### Finding the strain along [0001] under uniaxial stress at which Al2In3BN6 (P31m) reaches a target band gap

Target: a band gap of 0.73 eV for Al2In3BN6 (P31m), within 0.01 eV. Setting to vary: strain along [0001] under uniaxial stress. Each value is calculated with PBEsol in ABINIT 10.8.3. The atomic positions and cells were first relaxed with PBE. Only -0.5, 0, +0.5 and +1 % can be used as settings.

Starting at 0 % gives 0.78 eV. The result lies above the target. To see which way to move, we run at +1 %. The value there is 0.69 eV. The linear estimate from the last two runs is about +0.56 %. We take +0.5 %, the closest available setting. The result is 0.73 eV. That is close enough to 0.73 eV. We stop here.